## Crystals of space group I-42d: a search by maximum atomic spin moment

I look among 10 crystals of space group I-42d for one with a maximum atomic spin moment of 6.85 μB, within 0.10 μB. Each candidate is calculated separately with PBE+U in VASP.

The table below lists the volume per atom of each candidate, taken from earlier calculations.

<table>
<tr><th>candidate</th><th>volume per atom (Å³)</th></tr>
<tr><td>K5Mn3O6</td><td>19.33</td></tr>
<tr><td>K5MnFe2O6</td><td>18.98</td></tr>
<tr><td>Rb5Fe3O6</td><td>20.82</td></tr>
<tr><td>Rb5FeNi2O6</td><td>19.99</td></tr>
<tr><td>Cs5Mn2FeO6</td><td>24.43</td></tr>
<tr><td>Gd2PbSe4</td><td>25.67</td></tr>
<tr><td>Cs2Mn4O9</td><td>17.35</td></tr>
<tr><td>EuGd2Se4</td><td>25.43</td></tr>
<tr><td>Rb5MnFe2O6</td><td>21.01</td></tr>
<tr><td>Cs5MnFe2O6</td><td>23.70</td></tr>
</table>

I choose the candidates using a trend from earlier results: among crystals of space group I-42d, the maximum atomic spin moment is mostly larger where the volume per atom is larger.

Starting with K5MnFe2O6, I find 4.31 μB. Too low. The next candidate should have a larger volume per atom, so I pick EuGd2Se4 (25.43 Å³), which gives 6.87 μB. I have found my crystal. EuGd2Se4 comes to 6.87 μB, after two runs in total.